This search goes through 11 crystals of three elements looking for a minimum direct gap of 0.8 eV within 0.1 eV. The minimum direct gap of each candidate comes from a separate PW91 calculation in GPAW. Structure relaxation was done in an earlier step, using PBE.

We already have the mean atomic mass of all candidates. Here it is:

| candidate | structure | mean atomic mass (u) |
|---|---|---|
| Na3AuBr4 | I4/mmm | 73.19 |
| SnPTe3 | P2_1/c | 106.50 |
| LuGaO3 | R-3 | 58.54 |
| SiGeO4 | R-3m | 27.45 |
| LuGaO3 | C2/m | 58.54 |
| Na4SeS | Amm2 | 33.83 |
| SnSiO4 | C2 | 35.13 |
| Cd5PbSe6 | P3m1 | 103.59 |
| Cs2PtC2 | P-3m1 | 96.98 |
| PdPtF8 | C2 | 45.35 |
| K2PtC2 | P-3m1 | 59.46 |

Previous results for crystals of three elements show minimum direct gap mostly decreasing as mean atomic mass increases, so the candidates are chosen with that in mind.

We start with Na4SeS, which gives 1.4 eV.

Above target. Going to a higher mean atomic mass, we calculate PdPtF8 (45.35 u) and get 0.7 eV.

Since the value is within the tolerance, this is the crystal the search was meant to find.